This search looks for the biaxial strain in the (111) plane at which the minimum optical phonon frequency of AlN (zinc blende) comes to 633.45 cm⁻¹, within 3.00 cm⁻¹, using PBE+D3(BJ)-ATM in the unnamed plane-wave code. We can run calculations only at -2, -1, +1 and +2 %.

We start at +2 % and obtain 614.74 cm⁻¹.

The first run uses a setting at the end of the available range and gives a value that is too low. Only settings on one side remain, so the next run uses +1 %, which gives 634.10 cm⁻¹.

The result matches the target of 633.45 cm⁻¹ within the tolerance, and the search stops after two runs.

Interpolated between the runs, exactly 633.45 cm⁻¹ lies at roughly +1.03 %.